For CsAg3S2 (C2/m), we need the share of S replaced by Cl at which its lattice parameter b comes to 4.2384 Å within 0.0040 Å. We find it with PBEsol runs in the unnamed plane-wave code. Any run has to use one of 0, 8.33, 12.5 and 25 %.

We start at 25 % and obtain 4.1710 Å. Since the opening run used a limiting setting and its value was too low, only one side is left to try. Running 8.33 % next gives 4.2278 Å.

The step went the right way but not far enough, so we go on to 0 %. It gives 4.2473 Å. Neither 0 % nor 8.33 %, which are neighbours among the available settings, gives a result within the tolerance, although 4.2384 Å lies between the two. Of these, 0 % is closer, with 4.2473 Å. A linear estimate places the target near 3.8 %.